Matching a target Young's modulus within crystals of space group Amm2

Using PET-OMAD-S in UPET, I calculate the Young's modulus of 11 crystals of space group Amm2 one at a time until one reaches 388.3 GPa within 10.0 GPa.

The volume per atom of each candidate is known from earlier calculations and is listed below.

| candidate | volume per atom (Å³) |
|---|---|
| Na4Au2SeC | 20.114 |
| Al2In2SbAs3 | 26.932 |
| La2ZnSi | 25.512 |
| Si7Ge | 20.317 |
| Mg4Te2SeS | 28.491 |
| Mg3ZnTeSe2S | 25.797 |
| Ti3Mo3Si4 | 14.318 |
| Sc3Cu2AuSi3 | 15.680 |
| W2Si3Ge | 13.760 |
| Ti2NbCN2 | 9.933 |
| Na3LiCr2O8 | 13.246 |

The choice follows what earlier results show for crystals of space group Amm2, namely that the Young's modulus tends to fall as the volume per atom rises.

1. The search begins with Na3LiCr2O8. Its Young's modulus is 43.3 GPa.
2. Since this falls short, the next candidate should have a smaller volume per atom. I choose Ti2NbCN2, at 9.933 Å³, and get 396.1 GPa.

That matches the target of 388.3 GPa within the tolerance, and I stop after two runs.